The aim is to find, among 12 crystals of space group Imm2 that contain oxygen, one with a maximum zone-centre phonon frequency without LO shift of 882.22 cm⁻¹, within 6.00 cm⁻¹. Candidates are calculated one after another with SevenNet-0+D3(BJ) in SevenNet 0.13.0. Earlier calculations give the mean nearest-neighbour distance for each candidate, as listed below.

| candidate | mean nearest-neighbour distance (Å) |
|---|---|
| AlInCu2O4 | 1.90 |
| Hf2SiSnO8 | 1.92 |
| BaSrCuO3 | 2.17 |
| SrHfAl2O6 | 1.95 |
| SnSiO4 | 1.70 |
| Zr2SiSnO8 | 1.92 |
| HfSi2PbO8 | 1.82 |
| Ti2SiSnO8 | 1.87 |
| BaHf2PbO6 | 2.18 |
| Hf2SiGeO8 | 1.87 |
| SrCaZr2O6 | 2.16 |
| Ti2SiGeO8 | 1.84 |

For crystals of space group Imm2 that contain oxygen, earlier results show that the maximum zone-centre phonon frequency without LO shift is mostly lower where the mean nearest-neighbour distance is larger. This helps in choosing which candidate to try.

First comes Hf2SiGeO8, with a maximum zone-centre phonon frequency without LO shift of 857.52 cm⁻¹.

The result is below the target. A crystal with a smaller mean nearest-neighbour distance is next, Ti2SiGeO8 at 1.84 Å, and it gives 836.27 cm⁻¹.

This is against the rule of thumb: Ti2SiGeO8 lies further from the target. Other factors besides the mean nearest-neighbour distance matter. The search continues. Since the value is too low, HfSi2PbO8 is chosen next for its smaller mean nearest-neighbour distance, 1.82 Å. It gives 883.43 cm⁻¹.

That settles it: this is the crystal that was looked for.